Which of these 10 crystals of two elements has a longitudinal speed of sound of 7.604 km/s, within 0.200 km/s? I answered this with PBEsol calculations in GPAW, one candidate after another. The mean atomic mass is already known for every candidate and is listed below.

\begin{tabular}{lrr}
\hline
candidate & structure & mean atomic mass (u) \\
\hline
ZrAg & P4/nmm & 99.5 \\
NiSi2 & fluorite & 38.3 \\
TiC & zinc blende & 29.9 \\
CdPt3 & Cu3Au type & 174.4 \\
HfAl2 & cubic Laves & 77.5 \\
PbTe & rock salt & 167.4 \\
GeO2 & P4\_2/mnm & 34.9 \\
Li3In & Fm-3m & 33.9 \\
YPb3 & Cu3Au type & 177.6 \\
OsAs2 & Pnnm & 113.4 \\
\hline
\end{tabular}

The choice is guided by earlier results for crystals of two elements, where a higher mean atomic mass has mostly come with a lower longitudinal speed of sound.

My first calculation is for CdPt3. The result is 4.070 km/s. The result is too low. Next is HfAl2, whose mean atomic mass is lower at 77.5 u, and it gives 5.820 km/s. That is too low, so I take a crystal with a lower mean atomic mass: TiC, with 29.9 u. It gives 7.541 km/s. So this is the one, found after three runs.